## Finding the strain along [1-100] under uniaxial stress at which BN (wurtzite) reaches a target minimum direct gap

At which strain along [1-100] under uniaxial stress does the minimum direct gap of BN (wurtzite) reach 8.791 eV, within 0.060 eV? Calculations with r2SCAN in Quantum ESPRESSO should answer this. Before the calculations, each structure was relaxed with LDA. Calculations can be done at -1, 0, +1 and +2 % and at no other setting.

Run one is at -1 % and yields 9.066 eV. Too high on the first run, at the edge of the range. Only one direction is left to search. With 0 %, the result is 9.042 eV. The direction is right but the step was too short. Going further, to +1 %, gives 8.905 eV. A linear estimate from the last two points puts the target near +1.8 %. We run the closest available setting, +2 %, and get 8.599 eV. Between +1 % and +2 % there are no other settings, and the target of 8.791 eV lies between their results. Neither result is within the tolerance, so no setting fits. The best we have is +1 %, giving 8.905 eV. A linear estimate places the target near +1.4 %.